Maximum atomic orbital moment across point defects in crystals that contain oxygen: finding a suitable candidate

Among 12 point defects in crystals that contain oxygen, we want the one whose maximum atomic orbital moment lies within 0.001 μB of 0.019 μB. We calculate the maximum atomic orbital moment for one candidate at a time with PBEsol+SOC, using VASP. Keep in mind that the geometries come from an earlier relaxation with r2SCAN. Earlier calculations give the following values of maximum atomic spin moment for the candidates:

| candidate | crystal structure | defect | max. spin moment of an atom (μB) |
|---|---|---|---|
| ZnAl2O4 | spinel | Ni-doped, cell of 56 atoms | 0.722 |
| SrMoO4 | I4_1/a | Ti-doped, cell of 24 atoms | 0.522 |
| Ta2O5 | Pmmn | 12.5% Rh | 0.826 |
| La2O3 | P-3m1 | 5.56% Si | 0.449 |
| CaAl2O4 | P2_1/m | Sc-doped, cell of 28 atoms | 0.601 |
| Mn3WO6 | R-3 | Mo-doped, cell of 40 atoms | 4.370 |
| Cu2GeO4 | I4_1/amd | Si-doped, cell of 28 atoms | 0.554 |
| Li6PBrO5 | F-43m | P vacancy, cell of 51 atoms | 0.982 |
| WO3 | P4/nmm | 12.5% Fe | 1.788 |
| Ca2Nb2O7 | Fd-3m | Na-doped, cell of 44 atoms | 0.306 |
| LaTaO4 | Cmc2_1 | Ba-doped, cell of 24 atoms | 0.348 |
| In2O3 | R-3c | As-doped, cell of 40 atoms | 0.300 |

Earlier results for point defects in crystals that contain oxygen show that those with a larger maximum atomic spin moment mostly have a larger maximum atomic orbital moment. We use this to guide the choice of the next candidate.

We start with WO3 with 12.5% Fe. It gives 0.025 μB. That is above the target, so the next candidate should have a smaller maximum atomic spin moment: the P vacancy in Li6PBrO5, whose maximum atomic spin moment is 0.982 μB. It gives 0.019 μB. That result is within the tolerance, so this crystal is the one sought.